## The band gap of KGaSe2 (I-42d) as a function of biaxial strain in the (001) plane, and where it hits the target

The aim is to find the biaxial strain in the (001) plane at which KGaSe2 (I-42d) has a band gap of 2.38 eV, to within 0.01 eV. The runs use HSE06@PBE in GPAW. These calculations start from structures that had already been relaxed with r2SCAN. The settings available for the runs are 0, +0.8, +1.6 and +2.4 %, and no others.

The search opens with a run at 0 %, which gives 2.62 eV. The value from the first run, made at the extreme setting, is too high. With only one direction left, we take +1.6 % next. The result is 2.46 eV.

A linear estimate based on the last two runs gives +2.40 %. Next is +2.4 %, the closest available setting, with a result of 2.38 eV. This is within the tolerance, so the search ends here.